The minimum direct gap of GaBO3 (R-3c) should reach 4.04 eV, within 0.05 eV. The biaxial strain in the (0001) plane needed for this is found from LDA calculations in GPAW. The geometries used here had been relaxed with PBE. Calculations are available only at the following settings: -3, -1.5, 0, +1.5 and +3 %.

The search begins at 0 %, with a result of 3.64 eV. A second run is needed to find the direction, since the value is too low. At +1.5 % it gives 3.36 eV. By a linear estimate, the target lies at about −2.1 %. The next run uses the nearest available setting, −1.5 %, and gives 3.87 eV. A straight line through the two latest runs gives about −2.5 %. Rounded to the nearest setting, −3 %, the run yields 4.04 eV. The target of 4.04 eV is thus met within the tolerance, and the search stops here.